Target: a density of 3.34 g/cm³, with a tolerance of 0.20 g/cm³. Candidates: 11 crystals that contain germanium. Each is calculated in turn with PBE in VASP.

The mean atomic masses of all candidates are available beforehand and listed here:

| candidate | structure | mean atomic mass (u) |
|---|---|---|
| Ge3Te2S | P6/mmm | 84 |
| MoGe | Pmma | 84 |
| GeBr4 | R-3m | 78 |
| MgGe2N2 | P6/mmm | 40 |
| CdGeAs2 | I-42d | 84 |
| MgGe2 | C2/m | 57 |
| Si3Ge | P-4m2 | 39 |
| Zr6RuGe | P4/mmm | 90 |
| Ge2Sb2Te | Cmc2_1 | 103 |
| Si6Ge | P6/mmm | 34 |
| ZrMoGe4 | P-6m2 | 80 |

We choose candidates with one rule in mind: in earlier results for crystals that contain germanium, those with a higher mean atomic mass mostly had a higher density.

First up is Ge2Sb2Te, which gives 5.43 g/cm³. That result is too high, so a crystal with a lower mean atomic mass comes next: GeBr4, whose mean atomic mass is 78 u. It gives 3.48 g/cm³. That matches the target within the tolerance. This crystal is the one we were looking for.